The question was at which pressure the linear thermal expansion coefficient at 300 K of ZnCu (CsCl type) reached 12 ×10⁻⁶/K, within 1 ×10⁻⁶/K. It was answered with PBEsol calculations in Quantum ESPRESSO 7.5. Runs were available for 0, 2.5, 5 and 10 GPa, and only for these.

A first run was made at 0 GPa. It gave 17 ×10⁻⁶/K. With the first run at the end of the range and its value too high, only one direction was left to search. The run at 5 GPa followed and returned 15 ×10⁻⁶/K.

A linear estimate from the last two runs put the target at about 12.5 GPa. The run was made at 10 GPa, the closest setting available, and gave 12 ×10⁻⁶/K. Since this met the target within the tolerance, the search was complete after three runs.

The runs described above are listed below in the order in which they were carried out.

| pressure (GPa) | linear thermal expansion at 300 K (×10⁻⁶/K) |
|---|---|
| 0 | 17 |
| 5 | 15 |
| 10 | 12 |